Target effective hole mass among crystals of space group Pmmm

Calculations with PBEsol in CP2K 2026.2 are made one candidate at a time to find which of 8 crystals of space group Pmmm has an effective hole mass of 1.594 mₑ, within 0.030 mₑ. All structures were relaxed with r2SCAN before these calculations.

The table lists the band gap of the candidates, as obtained in earlier calculations.

| candidate | band gap (eV) |
|---|---|
| Hf3GeO8 | 1.52 |
| GeSn3O8 | 0.63 |
| Zr3GeO8 | 1.23 |
| Si3GeO8 | 3.83 |
| BaSrZrTiO6 | 2.20 |
| BaSrHfTiO6 | 2.29 |
| Zr3SiO8 | 1.35 |
| BaSrTiSnO6 | 2.50 |

Earlier results for crystals of space group Pmmm show that a larger band gap mostly comes with a smaller effective hole mass. This trend guides the choice of candidates.

The first candidate is Zr3SiO8, with a calculated effective hole mass of 1.105 mₑ.

The result is too low. The next candidate, GeSn3O8, has a smaller band gap (0.63 eV) and gives 1.574 mₑ.

This crystal therefore meets the criterion, and the search stops after two runs.